The question is which pressure brings the volume per atom of ZrNb2Ru2N5 (Imm2) to 10.875 Å³, within 0.030 Å³. Calculations with MACE-MPA-0 in MACE answer it. The available settings are 0, 5, 10 and 15 GPa. No others can be run.

Run one is at 5 GPa. It gives 10.678 Å³. The value so far is too low. It is known that pressure lowers the volume per atom. This points to 0 GPa. The run there gave 10.878 Å³. This meets the target of 10.875 Å³ within the tolerance. The search stops after two runs.